## A search among films with (110) faces for a given electron affinity

Calculations with PBEsol in VASP are made one candidate at a time to find which of 17 films with (110) faces has an electron affinity of 2.98 eV, within 0.20 eV. Previously calculated values of band gap are as follows.

```
candidate      crystal structure                     film  band gap (eV)
Li3Ag2I5(110)                  –  10 Å, Ag at the surface           1.70
NbGaO4(110)                 C2/m                    3.6 Å           3.44
Ba2MgSO6(110)              Fm-3m                    8.2 Å           1.15
InP(110)                       –    8 Å, P at the surface           1.27
Cu5I2Cl3(110)                  –    9 Å, I at the surface           0.81
RbKCl2(110)                    –   9 Å, Rb at the surface           4.40
Sn2SeS3(110)                Imm2                   10.5 Å           0.65
Ga2InP3(110)              Cmc2_1                   11.6 Å           1.47
HgS(110)             zinc blende                   12.5 Å           0.41
Pb4Se3S(110)              P4/mmm                   15.1 Å           0.59
Sc3InN4(110)              P4/mmm                    9.0 Å           1.00
SiN2(110)                   Pa-3                    7.9 Å           0.34
RbK2Cl3(110)              I4/mmm                   12.7 Å           4.91
NaC(110)                I4_1/acd                    7.1 Å           3.30
CsKMnH6(110)               F-43m                   12.0 Å           1.87
Al5B2N7(110)                   –   11 Å, B at the surface           1.20
Pb3SeS2(110)              I4/mmm                   11.9 Å           0.99
```

Among films with (110) faces, those with a larger band gap have mostly had a smaller electron affinity in earlier results, and the search uses this as a guide. First, Ga2InP3(110) is calculated. Its electron affinity is 3.89 eV. The value lies above the target, so Li3Ag2I5(110), whose band gap is larger at 1.70 eV, is calculated next. It gives 4.17 eV. With Li3Ag2I5(110), the result moved away from the target instead of toward it. The band gap evidently does not account for everything, and the search continues. Since the value exceeds the target, a crystal with a larger band gap is chosen next. This is NaC(110), at 3.30 eV, which gives 1.62 eV. Too low. Moving to a smaller band gap, the next candidate is CsKMnH6(110) (1.87 eV), with a result of 3.13 eV. The result agrees with the target of 2.98 eV within the tolerance. The search ends with this crystal.